Target: a density of 9.26 g/cm³, within 0.20 g/cm³. Candidates: 12 crystals of space group C2/m. Each is calculated in turn with HSE06, using the unnamed plane-wave code.

The mean atomic mass of each candidate is already known:

```
candidate	mean atomic mass (u)
FeRu5Sn6	106.1
PdPt3Si8	76.4
CoRu5Sn6	106.4
CdPb5S6	111.7
Na7Ag2P3	39.1
Y3Sc2GaN6	42.5
BaW2O6	66.8
Y3Sc2InN6	46.3
Y3Sc2AlN6	39.0
GaWS4	63.6
ZrO2	41.1
TaCd2N3	74.6
```

Since earlier results for crystals of space group C2/m mostly pair a higher mean atomic mass with a higher density, the search is guided by the mean atomic mass. ZrO2 is calculated first and gives 4.63 g/cm³. The value falls short of the target, so the choice moves to a higher mean atomic mass. FeRu5Sn6 (106.1 u) gives 9.11 g/cm³. With this result the target 9.26 g/cm³ is met, and this crystal is the answer.